**Screening of crystals that contain indium for a target volume per atom**

Among 9 crystals that contain indium, the aim was to find one with a volume per atom of 28.74 Å³ within 0.70 Å³. The volume per atom was calculated for one candidate at a time with PBE in VASP. The table below lists the mean atomic mass, known in advance for each candidate.

```
candidate   structure  mean atomic mass (u)
GaInP2           R-3m                  61.6
YAlInN3            Cm                  45.5
Lu2InFe2       P4/mbm                 115.3
YGa2InO6        P-3m1                  43.9
Al2InBAs4        P3m1                  59.9
ScAl3In4N8         Cm                  43.6
Mg10Al3In          Cm                  31.3
AlInFe2Co4       R-3m                  61.2
MgIn4CdTe8      F-43m                 115.5
```

Among crystals that contain indium, earlier results showed that the volume per atom was mostly larger where the mean atomic mass was higher, and candidates were chosen accordingly. Starting with YGa2InO6, we obtained 12.37 Å³. The next candidate, MgIn4CdTe8, was chosen for its higher mean atomic mass of 115.5 u, because the previous value was too low. It gave 34.26 Å³. The value was above the target. A crystal with a lower mean atomic mass, Lu2InFe2 at 115.3 u, was calculated next and yielded 19.69 Å³. No further candidate was calculated. Taken together, the results and the search rule indicated mean atomic mass between 115.3 u and 115.5 u for the wanted crystal, yet no untried candidate had a value there. Of all the results, that of MgIn4CdTe8 came closest, with 34.26 Å³.